### A worked example: pressure and the longitudinal speed of sound of MgTiO3 (R-3)

Our question: at what pressure does the longitudinal speed of sound of MgTiO3 (R-3) reach 8.677 km/s, within 0.020 km/s? We answer it with PBEsol calculations in VASP. Our choice is limited to 0, 2.5, 5 and 7.5 GPa. Any other setting is outside what we can compute.

We begin with a run at 5 GPa. It returns 8.953 km/s. That is too high. One run does not tell us which way to go. So we make a second run, at 0 GPa. It gives 8.688 km/s. That is within the tolerance, so the search ends.